Using SevenNet 0.13.0 with SevenNet-l3i5, we search for the pressure giving BaZrPb2Se7 (Imma) a mean nearest-neighbour distance of 2.85 Å, within 0.01 Å. We can run at 0, 1.5, 3 and 4.5 GPa only.

A first run at 4.5 GPa returns 2.80 Å. It is known that pressure usually brings the atoms closer together. As the current value is too low, the search moves to 3 GPa and obtains 2.81 Å. That moved toward the target without reaching it. Further on, 0 GPa gives 2.85 Å. After three runs, 0 GPa gives 2.85 Å, which meets the target of 2.85 Å.